Setting the work function of InPt3 (Cu3Au type) through the thickness of a film with (311) faces

Take InPt3 (Cu3Au type). We change its thickness of a film with (311) faces until the work function is 4.864 eV, within 0.006 eV. The calculations are PBEsol, done in SIESTA 5.4.2. All structures had already been relaxed with r2SCAN. The values here were calculated on those structures. The catch is that runs exist for 3.6, 4.8, 6 and 7.2 Å and for nothing in between.

At 4.8 Å, the first run gives 4.803 eV.

The value is below the target. We do not yet know the direction, so the next run is at 3.6 Å. That gives 4.718 eV.

We moved away from the target. Turning around, we run at 6 Å and get 4.847 eV.

The trend is right. We just need more of it, so we run at 7.2 Å. That gives 4.861 eV.

This is close enough to 4.864 eV. We are done, after four runs.